A crystal with the wanted band gap, picked from crystals that contain lanthanum

Looking for a band gap of 2.956 eV within 0.100 eV among 9 crystals that contain lanthanum, calculating one candidate at a time with PBE in Quantum ESPRESSO 7.5. Before these calculations, all structures had been relaxed with PBEsol. We already have the mean atomic mass for all candidates, listed here:

| candidate | structure | mean atomic mass (u) |
|---|---|---|
| La2AlGaO6 | P4/mmm | 47 |
| LaLu2YO6 | P4/mmm | 67 |
| La2AlFeO6 | Fm-3m | 46 |
| LaTl3 | Cu3Au type | 188 |
| NaLaSn2O6 | I-42m | 50 |
| La2Br5Cl | Pm | 89 |
| LaNi4Cu | P-6m2 | 73 |
| CaLaSn5Pb | Pmmm | 122 |
| La2Ti2O7 | Fd-3m | 44 |

The choice is guided by earlier results for crystals that contain lanthanum, where a higher mean atomic mass mostly came with a smaller band gap.

First candidate: LaLu2YO6, with a band gap of 2.059 eV. That falls short. Trying a lower mean atomic mass with La2Ti2O7 (44 u) gives 2.903 eV. That settles it: this is the crystal we were looking for.